The aim is to establish, by PET-OMAD-S calculations in UPET 0.3.1, the biaxial strain in the (0001) plane at which the volume per atom of HfTi2Mo3N6 (P3m1) equals 9.971 Å³ to within 0.020 Å³. Runs are limited to -1.6, -0.8, 0, +0.8 and +1.6 %, and no intermediate settings are available.

We began at -1.6 %, which gives 9.766 Å³. The result stands too low, and stretching a crystal usually gives it more volume. On that basis -0.8 % is chosen next and gives 9.876 Å³.

On a linear estimate the target lies at roughly -0.11 %, so the next run was at 0 %. It gives 9.982 Å³. That is close enough to the target, and the search stops at this point.

A complete record of the runs, in order of execution, is given in the table below.

```
strain (%)  volume per atom (Å³)
-1.6                       9.766
-0.8                       9.876
0                          9.982
```